## Finding the pressure that gives BaCaZr2O6 (P4/mmm) a chosen lattice parameter c

At which pressure does the lattice parameter c of BaCaZr2O6 (P4/mmm) reach 8.35 Å, within 0.01 Å? We answer this with PBE calculations in GPAW. The calculations cover only the settings 0, 2, 4 and 8 GPa.

The search opens with a run at 2 GPa. It yields 8.31 Å.

The value so far is too low. Since pressure usually shortens the lattice parameters, the next run moves to 0 GPa, which gives 8.35 Å.

Here the result reaches the target of 8.35 Å within the tolerance, and the search ends.